Which biaxial strain in the (001) plane gives Ge3PbSe4 (Pm) the wanted band gap

I looked for the biaxial strain in the (001) plane that brings the band gap of Ge3PbSe4 (Pm) to 1.164 eV, within 0.070 eV, using GLLB-SC in GPAW 26.7.0 and trying one setting after another. The geometries come from an earlier relaxation with r2SCAN+rVV10, not from these calculations. Bear in mind that the calculations can be set up at -1.5, 0, +1.5 and +3 % and at no other settings.

I started at 0 % and got 1.342 eV.

Since the result was too high and one point alone gives no direction, I added a run at −1.5 %, which came out at 0.990 eV. The search ended without a match. The target of 1.164 eV lies between the results for the neighbouring settings −1.5 % and 0 %, but neither comes within the tolerance. −1.5 % is the closer one, giving 0.990 eV. Interpolating linearly between the two, the target would be reached at about −0.8 %.